At which share of Ge replaced by Se the gap between filled and empty levels of GeO2 (rutile) reaches 3.750 eV, within 0.060 eV, is determined below by a series of GLLB-SC calculations in GPAW 26.7.0. Before these calculations, all structures were relaxed with HSE06. The available runs are restricted to the settings 0, 6.25, 12.5 and 25 %.

The initial run is made at 6.25 % and gives 2.832 eV. As the value is too low and its dependence on the setting is not yet known, the next run is placed at 0 %. It gives 3.758 eV. This lies within the tolerance, and the search is complete after two runs. The setting for exactly 3.750 eV, interpolated between the runs, is about 0.05 %.